Which biaxial strain in the (0001) plane gives Sb2Te2S (R3m) a band gap of 0.29 eV, within 0.01 eV? Runs with LDA in GPAW 26.7.0 settle it. Before the property calculations, each structure was relaxed with PBE+D3(BJ). The available settings are 0, +0.75, +1.5 and +2.25 %, and no others.

A first calculation at 0 % yields 0.44 eV. The first run used an end setting of the range and its result was too high, so only settings on one side remain. The next is +1.5 %, which gives 0.35 eV. The linear estimate from the last two runs is about +2.50 %, so the next run is at +2.25 %, the closest available setting: 0.30 eV. The result is close enough to 0.29 eV, and the search ends here.